Target: a density of 2.52 g/cm³ for Si7C (P3m1), within 0.01 g/cm³. Setting varied: pressure. Method: PBEsol in Quantum ESPRESSO. Keep in mind that the calculations are available at 0, 1.5, 3 and 6 GPa and at no other settings.

We start at 0 GPa. This gives 2.48 g/cm³. At this point the result is too low. It is known that pressure raises the density. Following that, the next run uses 1.5 GPa, and the value there is 2.52 g/cm³. That meets the target within the tolerance, which ends the search after two runs.